This section determines the biaxial strain in the (11-20) plane at which SiGe (P-3m1) has a density of 3.804 g/cm³, to within 0.006 g/cm³, using Tersoff calculations in LAMMPS. Only a fixed set of settings could be run, namely 0, +0.8, +1.6 and +2.4 %.

My first calculation was made at 0 % and gave 3.931 g/cm³.

It is known that stretching a crystal usually lowers its density. Because the current value was too high, this pointed to +0.8 % as the next setting, and the run there gave 3.887 g/cm³.

A straight line through the last two runs reaches the target at about +2.31 %. The nearest available setting is +2.4 %, and it gave 3.801 g/cm³.

This is within the tolerance, so the search ended there after three runs.

All of the calculations discussed above are summarised in the following table in order of execution.

```
strain (%)  density (g/cm³)
0                     3.931
0.8                   3.887
2.4                   3.801
```